For BaClF (P4/nmm), which pressure brings the lattice parameter c to 6.97 Å, within 0.01 Å? Each trial is a PBEsol calculation in Quantum ESPRESSO. The available settings are 0, 1.5, 3 and 6 GPa. There are no runs at any other setting.

At 0 GPa, the result is 7.19 Å. We know that pressure usually shortens the lattice parameters. With the current value too high, that points to 1.5 GPa, and the run there gives 7.12 Å. Draw a straight line through the last two points: it hits the target near 4.7 GPa. We take 6 GPa, the closest setting, and get 6.97 Å. That is within the tolerance, so the search stops here.

The table below repeats each run from the text above, in chronological order.

| pressure (GPa) | c (Å) |
|---|---|
| 0 | 7.19 |
| 1.5 | 7.12 |
| 6 | 6.97 |